**A screen of crystals of three elements for a chosen effective hole mass**

The task is to find, among 10 crystals of three elements, a crystal whose effective hole mass is 3.237 mₑ, within 0.090 mₑ. Each candidate is calculated in turn with mBJ as implemented in VASP. The crystal structures had been relaxed with HSE06 before these calculations. Earlier calculations provide the band gap for every candidate. These values are collected below.

<table>
<tr><th>candidate</th><th>band gap (eV)</th></tr>
<tr><td>B2SbAs (P-4m2)</td><td>0.979</td></tr>
<tr><td>MgWN2 (P6_3/mmc)</td><td>1.318</td></tr>
<tr><td>Zr3TiO8 (I-42m)</td><td>4.383</td></tr>
<tr><td>Mg3ZnSe4 (P-43m)</td><td>3.545</td></tr>
<tr><td>Ge3PbTe4 (R3m)</td><td>0.817</td></tr>
<tr><td>BaPb3O4 (I4mm)</td><td>2.784</td></tr>
<tr><td>ScAuO2 (R-3m)</td><td>2.429</td></tr>
<tr><td>Ga2GeS (I-42d)</td><td>1.546</td></tr>
<tr><td>SrWO4 (I4_1/a)</td><td>5.524</td></tr>
<tr><td>TiGeO3 (cubic perovskite)</td><td>2.648</td></tr>
</table>

The choice of the next candidate follows a tendency seen in earlier results for crystals of three elements, where a larger band gap mostly goes with a larger effective hole mass. We start with B2SbAs, which gives 0.263 mₑ. With the result below the target, we continue with SrWO4, whose band gap is larger at 5.524 eV. It gives 3.193 mₑ. This crystal is therefore the one that was sought, and the search ends after two runs.